**Pressure as a means to set the density of AlB6N7 (Fmm2)**

At which pressure does the density of AlB6N7 (Fmm2) come to 2.628 g/cm³, within 0.010 g/cm³? This is answered with PET-MAD-S 1.6+D3(BJ) in UPET 0.3.1. The available runs are limited to 0, 1, 2 and 4 GPa.

The first run, at 0 GPa, gives 2.387 g/cm³.

The result so far is too low. Since pressure raises the density, the next setting is 2 GPa. It gives 2.537 g/cm³.

A straight line through the last two points crosses the target at about 3.2 GPa. The run at 4 GPa, the nearest setting, gives 2.635 g/cm³.

The search ends here. At 4 GPa, the value is 2.635 g/cm³, within the tolerance. It took three runs.